Which of 12 crystals of three elements has a band gap of 2.907 eV, within 0.100 eV? The band gap is calculated with GLLB-SC in GPAW, one candidate at a time. Structural relaxation was done separately, with PBE, before these calculations. The following table lists the mean atomic mass of each candidate, which is already available.

```
candidate  structure  mean atomic mass (u)
Zn5CdO6         P3m1                    45
Y4N3F3          P2/m                    45
Ga6AsP5         Pmm2                    54
ZrSn3S8         R-3m                    59
AlGa2N3         Imm2                    35
Zn3Te2Se       I-4m2                    88
BeSO4            I-4                    18
Zn3CdS4         P3m1                    55
CuSbSe2         Pnma                    86
Zn2CdS3        I-4m2                    57
Si6GeSn           Cm                    45
MgZnO2         P-6m2                    30
```

For crystals of three elements, earlier results indicate that the band gap is mostly smaller where the mean atomic mass is higher. The choice of candidates follows this. A first calculation for Si6GeSn gives 0.645 eV. This lies below the target. With its lower mean atomic mass of 30 u, MgZnO2 is calculated next and gives 2.947 eV. This crystal satisfies the tolerance and is the one looked for, and the search concludes after two runs.